For CuSbS2 (Pnma), we search for the share of Cu replaced by Ag that brings the density to 4.947 g/cm³, allowing a deviation of 0.006 g/cm³. All runs use PET-MAD-S 1.6 in UPET 0.3.1. Only the following settings are available for runs: 0, 25, 50, 75 and 100 %.

At 25 %, the starting point, the result is 4.992 g/cm³. We are above the target and do not yet know in which direction the value falls, so a second run is made at 50 %. It yields 5.028 g/cm³. The last step went the wrong way, so we try 0 %, on the other side. This gives 4.944 g/cm³. This result is close enough to the target of 4.947 g/cm³, and we stop here after three runs. If we interpolate between the runs, we find that 4.947 g/cm³ itself would be reached near 1.6 %.